Search over biaxial strain in the (001) plane for a set in-plane stress in PdIrSi2 (Pmn2_1)

Question: which biaxial strain in the (001) plane brings the in-plane stress of PdIrSi2 (Pmn2_1) to 7.4 GPa, within 0.9 GPa? Method: PBE in SIESTA 5.4.2. The choice of setting is limited to -3, -1.5, +1.5 and +3 %.

At +1.5 %, the first result is 4.3 GPa.

The last result was too low. The choice of the next setting follows from the fact that more stretching needs more tensile stress. That setting is +3 %. It yields 7.8 GPa.

The search ends here, after two runs. The result is within the tolerance.